To find the pressure at which the mean nearest-neighbour distance of HfW3Mo2N6 (C2/m) is 2.176 Å, within 0.001 Å, I ran a series of calculations with PBE in VASP 6.6.1. Runs are possible only at 0, 2, 4 and 6 GPa, so that is the set of settings to choose from.

The first setting was 0 GPa, with a result of 2.186 Å. The value so far was too high, and since pressure usually brings the atoms closer together, the next setting had to lie on the side that corrects this. I chose 4 GPa, which gave 2.179 Å. From a linear estimate based on the last two runs, the target should lie near 5.7 GPa, so I went to the nearest available setting, 6 GPa, and got 2.175 Å. Since this lies within the tolerance, the search was complete after three runs.

Below is the full list of those runs, kept in the order in which they were made.

```
pressure (GPa)  mean nearest-neighbour distance (Å)
0                                             2.186
4                                             2.179
6                                             2.175
```